## Finding a crystal with a given effective hole mass among crystals of space group C2/m

The task is to find, among 14 crystals of space group C2/m, one with an effective hole mass of 0.63 mₑ to within 0.09 mₑ. I run PBE in CP2K 2026.2 for one candidate after another. The geometries come from a prior relaxation carried out with PBEsol. From earlier calculations I already have the band gap for every candidate:

| candidate | band gap (eV) |
|---|---|
| LuY5Ta2O14 | 3.477 |
| In2Ge2O7 | 1.998 |
| Mg3ZnO4 | 3.168 |
| KY2AgO4 | 2.127 |
| Mg4ZnO5 | 3.404 |
| WGe2O5 | 2.725 |
| LuGaO3 | 2.875 |
| Sc2AlGaN4 | 1.136 |
| Sc4GaN5 | 0.417 |
| YGaInN3 | 0.658 |
| TiO2 | 2.764 |
| Ca3Nb4Pb3S16 | 1.366 |
| HfSi2Ge4SnO16 | 2.033 |
| Y2Si2O7 | 4.991 |

In earlier results for crystals of space group C2/m, the effective hole mass was mostly larger when the band gap was larger. This guides the search. I start with LuGaO3, which gives 1.22 mₑ. That is too high, so I take a crystal with a smaller band gap next: KY2AgO4, whose band gap is 2.127 eV. It gives 1.74 mₑ. The result for KY2AgO4 moved away from the target, against the rule of thumb, so the band gap is not all that counts. I continue the search. We need to come down, so we choose YGaInN3, whose band gap is smaller, at 0.658 eV. This gives 0.66 mₑ. This is the crystal I was looking for, so the search ends here.